Which of the crystals of space group R-3 meets the minimum direct gap requirement

The task is to find which of 10 crystals of space group R-3 has a minimum direct gap of 4.7 eV, within 0.2 eV. We calculate the minimum direct gap one candidate at a time with HSE06@PBE in GPAW 26.7.0. The crystal structures come from an earlier relaxation with r2SCAN.

Below, the table shows the mean atomic mass already available for all candidates.

| candidate | mean atomic mass (u) |
|---|---|
| NaBiO3 | 55.99 |
| BaSnF6 | 46.25 |
| MgSnO3 | 38.20 |
| AlInS3 | 47.60 |
| CdSnO3 | 55.82 |
| RbAsF6 | 34.30 |
| NaNbO3 | 32.78 |
| AgNbO3 | 49.75 |
| CaSnB2O6 | 27.64 |
| NaAuC2N2 | 45.33 |

Earlier results for crystals of space group R-3 show that a higher mean atomic mass mostly goes with a smaller minimum direct gap. This guides the choice of the next candidate. The first calculation, for NaAuC2N2, returns a minimum direct gap of 2.1 eV. To raise the value, we pick a crystal with a lower mean atomic mass, NaNbO3 at 32.78 u. It gives 6.1 eV. Fitting a straight line to the last two points gives a mean atomic mass of roughly 37.17 u. Of the remaining crystals, MgSnO3 comes closest at 38.20 u. It yields 4.7 eV. That value meets the target, which identifies this crystal and ends the search.